I searched for the biaxial strain in the plane normal to [001] at which the width of the top valence band of BaH2 (P-3m1) comes to 3.20 eV, with a tolerance of 0.08 eV, running PBE+D3(BJ) in the unnamed plane-wave code. The only settings I can do runs at are -2.23, 0, +0.5, +0.61, +2.96 and +4.56 %.

I started at 0 % and got 3.01 eV. That is too low, and one run doesn't tell me which way to go, so I made a second run at +2.96 %. It gives 2.46 eV. That moves the value the wrong way, so I went to −2.23 % instead. The result is 3.43 eV. So the search ends without a match. The neighbours −2.23 % and 0 % straddle 3.20 eV, and neither is close enough. I would report 0 %, which gave 3.01 eV, and note that a linear estimate places the target near −1.01 %.

For reference, this is the full list of runs, in the order they were done.

| strain (%) | top valence band width (eV) |
|---|---|
| 0 | 3.01 |
| 2.96 | 2.46 |
| −2.23 | 3.43 |